On the biaxial strain in the (001) plane required for a given reflectance at 589 nm of PbO2 (rutile)

Calculations with r2SCAN, performed in VASP 6.6.1, are used to determine the biaxial strain in the (001) plane at which PbO2 (rutile) attains a reflectance at 589 nm of 20.92 %, to within 0.08 %. The set of settings at which calculations were possible is limited to 0, +1, +2 and +3 %.

At 0 %, the initial run yields 19.29 %.

A value that is too low at an extreme setting leaves only one direction open. Accordingly, +1 % was examined next, and it gave 19.68 %.

The direction was correct but the step too small. A further run at +3 % yields 20.95 %.

The target is thus reached within the tolerance, and the search ends here.

The runs, when interpolated, suggest that the value would equal 20.92 % exactly at about +2.95 %.